We look for a crystal among 12 crystals of space group Pm whose band gap is 0.521 eV, to within 0.100 eV. Each candidate is calculated in turn, using r2SCAN in VASP 6.6.1. The atomic positions and cell shapes were taken from a prior PBEsol relaxation. The known mean atomic mass of each candidate is given in the following table.

| candidate | mean atomic mass (u) |
|---|---|
| Cd3HgSe4 | 107 |
| Al2InSbN4 | 43 |
| Li4H8I3ClO4 | 26 |
| FeCoNiPt | 92 |
| HfCoNi2Si4 | 58 |
| Co4Si3Ge | 49 |
| Pt3IrSi4 | 111 |
| AlGa2InP2N2 | 46 |
| LiNbAlBiO6 | 43 |
| Si2GeSn3N8 | 43 |
| B8PN7 | 13 |
| MnFe4Co3 | 57 |

Earlier results indicate a rule for crystals of space group Pm. Those with a higher mean atomic mass mostly show a smaller band gap. The search relies on this rule.

Candidate one is Co4Si3Ge. Its calculated band gap is 0.000 eV. Too low, so we move to a lower mean atomic mass. The candidate is Al2InSbN4, at 43 u. The calculation yields 0.450 eV. This matches the target of 0.521 eV within the tolerance. It is the crystal that was sought.